The question for BaTiO3 (cubic perovskite) is at which shear strain between [001] and [110] its minimum direct gap reaches 1.827 eV, within 0.010 eV. We are answering it with PBEsol calculations in VASP 6.6.1. Only 0, +1.5, +3 and +4.5 % are open to us as settings for the runs.

At 0 %, the starting point, the result is 1.873 eV. A value that is too high from the very end of the range narrows things down to one side. Our next run therefore used +3 %, and it returned 1.722 eV.

Following a straight line through the last two runs, the target should be near +0.9 %. At +1.5 %, the nearest setting available, we get 1.799 eV. No setting meets the tolerance. The neighbours 0 % and +1.5 % bracket the target of 1.827 eV, with +1.5 % nearer at 1.799 eV. Drawing a straight line between their results, we would expect 1.827 eV at about +0.9 %.